### A search of crystals of three elements by shear modulus

The goal is to find which of 15 crystals of three elements has a shear modulus of 48.94 GPa, within 5.00 GPa. The shear modulus is calculated with PET-OMat-S in UPET 0.3.1, one candidate at a time.

Earlier calculations give the volume per atom for every candidate. We collect them in the following table.

```
candidate	structure	volume per atom (Å³)
TaW3Si8	Immm	13.943
Co3Cu3Sb2	P4mm	13.642
NaGeI3	P2_1/m	41.810
AuPdSn2	P3m1	22.178
Ga3InP4	P3m1	22.242
NiPt2Ge	Pmn2_1	15.229
Zn2AlCo3	I4/mmm	11.799
Mn6CoPt5	Pmmm	14.544
Sc2AlN3	C2/c	10.617
AlRu2Mo3	P4/mmm	14.937
MoSi3C4	P-43m	11.246
Ta2NbC3	P-62c	12.324
TaSbS2	P-6m2	21.142
Fe2Co3Pd3	P-4m2	12.953
Sn5Te4Se	C2/m	31.802
```

We use a trend to guide the search. For crystals of three elements, earlier results link a larger volume per atom to a lower shear modulus in most cases.

The first candidate is Sn5Te4Se. Its shear modulus comes out as 19.83 GPa.

This is too low. The next choice is AuPdSn2, which has a smaller volume per atom of 22.178 Å³. Its result is 14.62 GPa.

Against the rule of thumb, AuPdSn2 moved the result away from the target. This shows that the volume per atom is not all that counts. The search is not finished yet. Since the value is too low, the search moves to a smaller volume per atom. The next candidate is NiPt2Ge, with 15.229 Å³. It gives 32.61 GPa.

Since the value is too low, the search moves to a smaller volume per atom. The next candidate is Ta2NbC3, with 12.324 Å³. It gives 121.39 GPa.

A straight line through the last two results puts the target at a volume per atom of about 14.695 Å³. Of the remaining candidates, Mn6CoPt5 comes nearest, with 14.544 Å³. It gives 51.21 GPa.

The target of 48.94 GPa is met within the tolerance. The search over crystals took five runs.